# A search among crystals of space group P4mm for a prescribed band gap

The aim is to identify, from 8 crystals of space group P4mm, a crystal whose band gap equals 1.53 eV with a tolerance of 0.06 eV. Candidates are calculated one after another with WC in Elk 10.4.9. The crystal structures had previously been relaxed with PBE.

For each candidate, the mean atomic mass is available in advance and is shown below.

| candidate | mean atomic mass (u) |
|---|---|
| Sc2Cu3Ru3C2 | 61 |
| KNbO3 | 36 |
| K2Ca2AsP | 44 |
| K2Ca2BiAs | 74 |
| BaSrZn2N2F2 | 53 |
| Pd3PtSi4 | 78 |
| K2Ca2SbAs | 59 |
| Pd3IrSi4 | 78 |

Previous results for crystals of space group P4mm reveal an inverse correlation: those with a higher mean atomic mass mostly exhibit a smaller band gap. This informs the order of evaluation. The search starts with BaSrZn2N2F2, yielding 1.23 eV. Since the result lies below the target, the next candidate should have a lower mean atomic mass. The choice is K2Ca2AsP (44 u), giving 1.41 eV. Joining the two most recent results with a straight line indicates a mean atomic mass of roughly 38 u. KNbO3, at 36 u, is the closest remaining choice and returns 1.53 eV. This crystal thus satisfies the target, and the search ends after three runs in total.